Band gap across crystals that contain indium: looking for a match to the target

Among 14 crystals that contain indium, the task is to find one with a band gap of 1.4 eV, within 0.1 eV. Candidates were run with PBE in SIESTA, one by one. The geometries used here come from an earlier relaxation with PBEsol, not with the method that produced the tabulated values.

We already know the mean atomic mass for all candidates, as shown below.

| candidate | mean atomic mass (u) |
|---|---|
| InAg2Au (P-3m1) | 131.88 |
| Sc4GaInN6 (C2/m) | 37.37 |
| AlInCdO4 (R3m) | 45.46 |
| InF3 (R-3c) | 42.95 |
| Ga5InAs2N8 (P-42m) | 45.33 |
| InFe3Co2Ir2 (Pmmm) | 98.08 |
| CrInFeCu (P4mm) | 71.55 |
| Sc4InN5 (I4/mmm) | 36.47 |
| YSc4InN6 (Cm) | 38.97 |
| GaInSbAs (R3m) | 95.31 |
| In2Cu (CdI2 type) | 97.73 |
| Al2Ga5InN8 (P-42m) | 39.34 |
| RbInH8N4 (P4/n) | 18.88 |
| InAlN2 (P4/mmm) | 42.45 |

Within crystals that contain indium, the mean atomic mass and the band gap have mostly moved in opposite directions in earlier results: a higher mean atomic mass, a smaller band gap. That helps decide where to look.

Starting with RbInH8N4, the calculated band gap is 2.6 eV. That is too high, so a crystal with a higher mean atomic mass comes next: AlInCdO4, with a mean atomic mass of 45.46 u. It gives 1.1 eV. A straight-line estimate through the last two results lands at a mean atomic mass of about 40.14 u. Since Al2Ga5InN8, at 39.34 u, is closest among the rest, it was run next and gave 2.0 eV. Since the value is too high, the next candidate should have a higher mean atomic mass. That is Ga5InAs2N8, at 45.33 u, and it yields 0.0 eV. The value falls short, which points to a crystal with a lower mean atomic mass. Next is InAlN2 (42.45 u), giving 1.4 eV. This crystal is the one we were looking for, so the search stops here.